**Selection of a crystal by Drude plasma energy from crystals that contain vanadium**

The task was to identify which of 11 crystals that contain vanadium has a Drude plasma energy of 5.138 eV within 0.200 eV. The Drude plasma energy was computed successively for individual candidates with PBEsol in the unnamed plane-wave code.

As a starting point, the table below lists the Fermi velocity of each candidate as obtained in earlier calculations.

| candidate | structure | mean Fermi velocity (×10⁵ m/s) |
|---|---|---|
| VAlNi2 | Heusler | 2.3 |
| NbVSi | P3m1 | 4.2 |
| TiVC | R3m | 2.8 |
| NbVC2 | R-3m | 4.9 |
| ZrVSi2 | P4/mmm | 2.9 |
| ZrVB2 | P4/mmm | 6.2 |
| ZrVC2 | P-6m2 | 4.1 |
| V3W | Fm-3m | 4.4 |
| VNi3 | I4/mmm | 2.7 |
| VMo | CsCl type | 6.9 |
| NbVBC | P3m1 | 5.3 |

For crystals that contain vanadium, earlier results indicate that the Drude plasma energy is mostly higher where the Fermi velocity is higher. The search made use of this relation.

The search started with VMo, whose Drude plasma energy comes out as 8.017 eV.

As the result exceeds the target, we turned to a crystal with a lower Fermi velocity, namely V3W (4.4 ×10⁵ m/s), which yields 8.030 eV.

Contrary to the rule of thumb, the result for V3W moved away from the target, indicating that the Fermi velocity is not the only factor. With the value above the target, the search moved to VNi3, a crystal with a lower Fermi velocity (2.7 ×10⁵ m/s), which gives 3.869 eV.

Linear estimation from the two most recent results points to a Fermi velocity of about 3.2 ×10⁵ m/s. Among the remaining crystals, ZrVSi2, with 2.9 ×10⁵ m/s, is closest and gave 3.472 eV.

The outcome for ZrVSi2 does not follow the rule of thumb, suggesting that the Fermi velocity accounts for only part of the variation. To raise the result, we selected a crystal with a higher Fermi velocity: NbVSi, at 4.2 ×10⁵ m/s. Its calculation yields 5.141 eV.

This agrees with the target of 5.138 eV within the tolerance, so this crystal is the one sought, identified after five runs.